### Matching a target formation energy among crystals of space group R3

The formation energy of 10 crystals of space group R3 is not yet known. One with -1.8903 eV/atom, within 0.0700 eV/atom, is wanted. They are calculated one at a time with PBEsol in GPAW.

Earlier calculations provide the volume per atom of every candidate. The table shows them.

```
candidate      volume per atom (Å³)
ZnCdSi2Se6                    21.57
HfNiBi2O6                     13.05
TiZnSb2S6                     21.07
MgZnGeSnO6                    10.63
Cd3Au9SnPb2                   21.32
NiSiBi2O6                     11.13
VCo3Si3Ge                     11.71
Si5Ge2SnC4                    14.35
Sr2CaGa3Ge3H3                 18.26
Na2NbBiO6                     12.43
```

For crystals of space group R3, earlier results link volume per atom and formation energy. A larger volume per atom usually comes with a higher formation energy. The next candidate is chosen on this basis. The first calculation, for Cd3Au9SnPb2, gives -0.0899 eV/atom. The result lies above the target. Next is NiSiBi2O6, with a smaller volume per atom of 11.13 Å³. It gives -1.5292 eV/atom. The value is too high. So the next pick is MgZnGeSnO6, whose volume per atom is smaller, at 10.63 Å³. It gives -1.9106 eV/atom. This is the crystal that was sought. The search ends.